### Tuning the mean nearest-neighbour distance of Zn2CdHgS4 (P3m1) by biaxial strain in the (0001) plane

The question is at which biaxial strain in the (0001) plane the mean nearest-neighbour distance of Zn2CdHgS4 (P3m1) comes to 2.3880 Å to within 0.0010 Å. It is answered by calculations with PBEsol+D3(BJ) in SIESTA 5.4.2. The protocol allows calculations at 0, +1, +2 and +3 % and at no intermediate or further settings.

At 0 % the first result is 2.3813 Å. The current result is too low. It is known that stretching a crystal usually moves its atoms apart, so the search moves to +2 %, where the value is 2.3954 Å.

Estimate (straight line through the last two runs): about +1.0 %. Next run at +1 %, nearest available. Result: 2.3883 Å. This is within the tolerance, and the search ends.